### Finding the share of Ta replaced by Mo that gives TaC (rock salt) a chosen density of states near the Fermi level

Using r2SCAN in VASP, I searched for the share of Ta replaced by Mo at which TaC (rock salt) has a density of states near the Fermi level of 0.60 states/eV per atom, with a tolerance of 0.01 states/eV per atom. Because the available runs cover just 0, 25, 50, 75 and 100 %, the question can only be answered to the resolution of these settings.

A first run was made at 0 %, and the result is 0.30 states/eV per atom. The first run used the setting at one end of the available range, and the value it gave was too low. This meant that only the settings on one side of it were left to try, so the next run used 25 %, which gave 0.40 states/eV per atom. A linear estimate based on the last two runs gives about 75 %. The nearest available setting is 75 %, and there the result is 0.54 states/eV per atom. A straight line through the last two runs reaches the target at about 96 %. The nearest available setting is 100 %, which gives 0.60 states/eV per atom. This lies close enough to the target of 0.60 states/eV per atom, and the search was therefore stopped after four runs.